**Search among crystals of space group P-6m2 that contain sulfur for a given elastic constant C12**

The aim was to find which of 15 crystals of space group P-6m2 that contain sulfur had an elastic constant C12 of 54.65 GPa, within 3.00 GPa. The elastic constant C12 was calculated with SevenNet-l3i5 in SevenNet, one candidate at a time.

Before the search, the mean nearest-neighbour distance of each candidate was known from earlier calculations. The values were these.

```
candidate  mean nearest-neighbour distance (Å)
BaSrHf2S6                                2.719
VTl2CS                                   2.411
Na4SrCS                                  2.691
AlGaIn2S6                                2.463
Na4CaCS                                  2.664
La2ZrS2N2                                2.522
SrLi4CS                                  2.300
BaNa4CS                                  2.729
Ti2S2O                                   2.244
Y4Sb2S3                                  2.836
La2HS2F                                  2.604
Mg3CuS4                                  2.450
Y4SbAsS3                                 2.814
Y4As2S3                                  2.757
La2HSeSF                                 2.628
```

In earlier results for crystals of space group P-6m2 that contain sulfur, those with a larger mean nearest-neighbour distance had mostly shown a lower elastic constant C12. The candidates were selected on this basis.

Calculation began with SrLi4CS, whose elastic constant C12 came out at 91.18 GPa. This was too high, so a crystal with a larger mean nearest-neighbour distance came next: La2HS2F, with 2.604 Å. It gave 86.80 GPa. A result that high called for a larger mean nearest-neighbour distance. The next candidate, Y4Sb2S3, with a mean nearest-neighbour distance of 2.836 Å, gave 56.91 GPa. This crystal met the tolerance, and the search stopped after three runs.